The question is which of 9 crystals of four elements has a minimum direct gap of 1.5 eV, within 0.1 eV. The minimum direct gap is calculated with AM05 in SIESTA 5.4.2, one candidate at a time.

Values of the formation energy, known from earlier calculations, are given for each candidate in the table below.

| candidate | structure | formation energy (eV/atom) |
|---|---|---|
| Cd3TeSeS | Cm | -0.50 |
| Ga4InAs2P3 | R3m | -0.33 |
| ScGaCu2O4 | P-3m1 | -1.87 |
| YScGaN3 | P3m1 | -1.43 |
| Li2TiMoO6 | R3 | -2.42 |
| K2GeSnCl6 | Pm | -1.52 |
| Li2BiAsO6 | R3 | -1.30 |
| AlGa3In4N8 | Pm | -0.41 |
| TlBiTeSe | C2/m | -0.38 |

For crystals of four elements, earlier results link a higher formation energy with a smaller minimum direct gap in most cases, which indicates where to look next.

1. For K2GeSnCl6, the first candidate, the result is 2.7 eV.
2. This is too high, so a crystal with a higher formation energy is next: Cd3TeSeS, with -0.50 eV/atom. It gives 0.6 eV.
3. The value is too low, which points to a lower formation energy. The next candidate, Li2BiAsO6 at -1.30 eV/atom, gives 1.4 eV.

After three runs, Li2BiAsO6 gives 1.4 eV and meets the target.